# Volume per atom of MnMoGe2 (P2_1) as a function of biaxial strain in the (001) plane

At which biaxial strain in the (001) plane does the volume per atom of MnMoGe2 (P2_1) come to 14.482 Å³, within 0.040 Å³? Calculations with MACE-MPA-0, performed in MACE, are used to answer this. Only the following settings can be evaluated: -2, -1, 0, +1 and +2 %.

The first run, at 0 %, gives 14.866 Å³.

With the result too high, the next setting is chosen on the side indicated by physics: stretching a crystal usually gives it more volume. The run at -2 % returns 14.467 Å³. This is within the tolerance of the target, and the search ends.